The task in this exercise is to find the strain along [100] under uniaxial stress that brings the transverse strain of TaNbCN (Pm) to -0.52 %, to within 0.10 %, using PBE as implemented in CP2K. Calculations are available only at the following settings: -3, -1.5, +1.5 and +3 %.

The first run, at -1.5 %, gives 0.52 %.

Recall that a crystal that is stretched in one direction usually shrinks across it. The value so far being too high, the next run takes +1.5 %, and the result is -0.54 %.

Here the result meets the target within the tolerance, and the search is complete after two runs.

An interpolated estimate for exactly -0.52 % is about +1.44 %.